## Locating a crystal with a chosen volume per atom among crystals of space group Imm2 that contain arsenic

We searched 8 crystals of space group Imm2 that contain arsenic for a volume per atom of 28.0 Å³ (within 0.3 Å³). The volume per atom of each candidate was computed in turn with PET-MAD-S 1.6+D3(BJ) in UPET.

We start from the mean atomic mass, known in advance for all candidates:

```
candidate,mean atomic mass (u)
Ga3AsP2,57.7
Al3AsP2,36.3
As4TeSeS4,63.4
AlB7As8,43.9
AlIn2SbAs2,88.0
In3AsPN,77.4
In3AsP2,80.2
Ga3Sb2As,87.9
```

We are guided by earlier results for crystals of space group Imm2 that contain arsenic, in which a higher mean atomic mass mostly came with a larger volume per atom.

For Al3AsP2, the first candidate, we obtain 21.0 Å³.

The value lies below the target, so we move to In3AsPN, whose higher mean atomic mass of 77.4 u should help. It gives 22.3 Å³.

To bring the result up, we pick a crystal with a higher mean atomic mass, namely AlIn2SbAs2 (88.0 u), and obtain 28.2 Å³.

The result falls within the tolerance, so this is the crystal the search was after.